PBE calculations in VASP locate the biaxial strain in the (10-10) plane that gives Al2SbAs (R3m) a maximum zone-centre phonon frequency without LO shift of 340.48 cm⁻¹, within 1.00 cm⁻¹. We can run calculations only at 0, +0.8, +1.6 and +2.4 %.

A first calculation at 0 % returns 346.17 cm⁻¹. The search opens at the extreme end of the range, and the result there is too high. That leaves settings on one side only. We run +1.6 % next and obtain 334.22 cm⁻¹.

From the last two runs, a linear estimate gives about +0.76 %. The closest setting is +0.8 %, and it gives 340.15 cm⁻¹. The target is met at +0.8 %, where the value is 340.15 cm⁻¹. The search uses three runs.

The runs described above appear below in chronological order.

\begin{tabular}{lr}
\hline
strain (\%) & max. phonon at Γ, no LO shift (cm⁻¹) \\
\hline
0 & 346.17 \\
1.6 & 334.22 \\
0.8 & 340.15 \\
\hline
\end{tabular}